Which of 9 crystals that contain yttrium has an effective electron mass of 0.545 mₑ, within 0.020 mₑ? The effective electron mass is calculated for one candidate at a time with LAK in VASP 6.6.1. The crystal structures had been relaxed with PBE before these calculations.

The band gap of every candidate is known from earlier calculations and listed below.

| candidate | structure | band gap (eV) |
|---|---|---|
| CaY2S4 | spinel | 3.16 |
| YSc2InN4 | I-4m2 | 1.40 |
| YPb2BiO6 | Fm-3m | 2.48 |
| Y4AlGa3N8 | Pm | 1.55 |
| LaYSc2O6 | R32 | 4.71 |
| YGaO3 | R-3c | 4.77 |
| LaLu2YO6 | R32 | 4.78 |
| Y2Sc4GaN7 | R3m | 0.81 |
| Y2TaNbO8 | C2 | 4.19 |

The choice follows a trend from earlier results for crystals that contain yttrium: where the band gap is larger, the effective electron mass is mostly larger as well.

1. The search starts with YSc2InN4, which yields 0.372 mₑ.
2. This is too low, so the next candidate has a larger band gap: YPb2BiO6, at 2.48 eV. It gives 0.354 mₑ.
3. The rule of thumb fails for YPb2BiO6, whose result is further from the target. Since the band gap does not tell the whole story, the search continues. To raise the value, the next choice has a larger band gap: CaY2S4, with 3.16 eV, giving 0.552 mₑ.

With this result, the crystal fits the target of 0.545 mₑ, and no further candidates are needed. The search took three runs.